**Screening crystals of space group I-4 for a specified elastic constant C13**

Out of 15 crystals of space group I-4, the search looks for one with an elastic constant C13 of 30 GPa ± 4 GPa. Each candidate is calculated in turn with SevenNet-0 in SevenNet 0.13.0.

Values of mean nearest-neighbour distance from earlier calculations are available for all candidates and are shown here.

| candidate | mean nearest-neighbour distance (Å) |
|---|---|
| ZnAgAsO4 | 1.8640 |
| Sr2WTeO8 | 1.9704 |
| ZrHfNb2O8 | 2.0177 |
| MgGa2Se4 | 2.4772 |
| ZnAlGaSe4 | 2.4455 |
| HfSi2SnO8 | 1.7461 |
| Zr2TiNbO8 | 1.9645 |
| ZnAgSbO4 | 1.9931 |
| ZrHfGe2O8 | 1.8543 |
| Mg2SiSnAs4 | 2.4874 |
| LiPbBO4 | 1.6514 |
| ZnAgPO4 | 1.7409 |
| YTaGe2O8 | 1.8578 |
| ZrHfTiGeO8 | 1.8830 |
| HfZn4SiO8 | 1.8510 |

The choice of candidate is guided by earlier results for crystals of space group I-4: where the mean nearest-neighbour distance is larger, the elastic constant C13 is mostly lower.

ZnAgSbO4 is taken first. Its elastic constant C13 comes out as 35 GPa.

The value is above the target. Next comes a crystal with a larger mean nearest-neighbour distance: ZrHfNb2O8, at 2.0177 Å. Its result is 81 GPa.

The result for ZrHfNb2O8 moved away from the target, contrary to the rule of thumb. The mean nearest-neighbour distance therefore does not determine the outcome alone. To bring the result down, a crystal with a larger mean nearest-neighbour distance is chosen, namely ZnAlGaSe4 at 2.4455 Å, and it yields 29 GPa.

This crystal is the one that was sought, and the search ends here.